**The volume per atom of Si3N4 (P31c) as a function of biaxial strain in the (0001) plane**

At which biaxial strain in the (0001) plane does Si3N4 (P31c) have a volume per atom of 10.530 Å³, within 0.020 Å³? Calculations with PBE in VASP provide the answer. The calculations can only be run at the following settings: -1, 0, +1 and +2 %.

We start at +1 % and obtain 10.833 Å³.

Our current result is too high. We know from physics that stretching a crystal usually gives it more volume. This points to -1 % as the next setting, and the calculation gives 10.523 Å³. The result therefore meets the target of 10.530 Å³ within the tolerance, and we end the search.